Among 11 crystals that contain cobalt, we look for a density of 8.5 g/cm³, allowing 0.2 g/cm³. Candidates are calculated one after another with r2SCAN in VASP. For all candidates, the mean atomic mass is known in advance:

| candidate | structure | mean atomic mass (u) |
|---|---|---|
| TiTaAl3Co3 | Pmm2 | 60.82 |
| Mn4Co8PbSb3 | Pm-3m | 78.98 |
| CoRu7 | P-6m2 | 95.80 |
| CoPdSi | P6_3/mmc | 64.48 |
| CoSi | rock salt | 43.51 |
| CoIrAsP | Pmm2 | 89.26 |
| AlCo3C | Pm-3m | 43.16 |
| Co6Ni2SiGe3 | Pm | 59.75 |
| CoNiRuSi6 | I4mm | 43.02 |
| KCoF3 | P4/mmm | 31.01 |
| MnFe2Co | P4mm | 56.39 |

In earlier results for crystals that contain cobalt, candidates with a higher mean atomic mass were mostly those with a higher density. This informs which one we try next.

CoNiRuSi6 comes first, and its density is 5.3 g/cm³.

The value is too low, and CoPdSi, having a higher mean atomic mass of 64.48 u, is therefore examined. It gives 8.8 g/cm³.

Fitting a straight line to the last two results gives a mean atomic mass near 62.64 u. Running TiTaAl3Co3, at 60.82 u, yields 7.5 g/cm³.

After three runs, the search ends without a match. The results so far, together with the rule guiding the search, place the wanted mean atomic mass between 60.82 u and 64.48 u, but none of the untried candidates falls in that range. The closest result was that of CoPdSi, at 8.8 g/cm³.